We want to find the share of Se replaced by S at which Ga2TeSe2 (I4_1md) attains a lattice parameter c of 10.7017 Å, to within 0.0300 Å. This is done with a series of calculations using PBEsol in the unnamed plane-wave code. A run is possible at each of 0, 25, 50, 75 and 100 %, and these are the only settings we can use.

At 25 %, the initial run gives a value of 10.5428 Å.

Because the value falls short of the target and one point alone does not reveal the trend, we add a run at 0 %, which yields 10.6988 Å.

This meets the target of 10.7017 Å within the tolerance, and so the search is finished.